I looked for a crystal among 16 crystals that contain caesium whose minimum direct gap is 6.18 eV to within 0.20 eV, computing one at a time with PBE0@PBE in GPAW 26.7.0. Relaxation was done separately, with PBEsol.

Candidates and their known mean atomic mass:

```
candidate     structure  mean atomic mass (u)
Cs2IBrO6             Cm                    57
CsPTeH2O3            Cm                    43
CsBaI3             Pnma                   130
Cs2NaYBr6         Fm-3m                    86
CsKCl2             Cmcm                    61
Cs2GeSnI6          P4/m                   122
CsGaSe3          P2_1/c                    88
CsNbF6              R-3                    42
Cs2HgF4          I4/mmm                    77
Cs2GeF6           Fm-3m                    50
CsPbBr3          I4/mcm                   116
CsKMgTe2          P-4m2                    90
Cs4ZnCl6          Im-3m                    74
Cs2Te              Pnma                   131
CsPbBr3            Pnma                   116
Cs2Cd2Br3Cl3       R-3m                    84
```

Going by past results for crystals that contain caesium, those with a higher mean atomic mass mostly show a smaller minimum direct gap, and the candidate is chosen accordingly.

1. I started with CsPbBr3 (Pnma). Its minimum direct gap comes out as 4.50 eV.
2. Fell short. Next, CsKMgTe2, whose mean atomic mass is lower at 90 u, gives 3.06 eV.
3. The result of CsKMgTe2 moved away from the target, so the mean atomic mass is only part of the picture. As the value fell short of the target, Cs2GeF6, whose mean atomic mass is lower at 50 u, was calculated next and gave 9.44 eV.
4. A linear estimate from the last two points gives a mean atomic mass of about 70 u. Cs4ZnCl6 (74 u) is nearest and gives 6.13 eV.

So this one matches 6.18 eV, and the search ends here.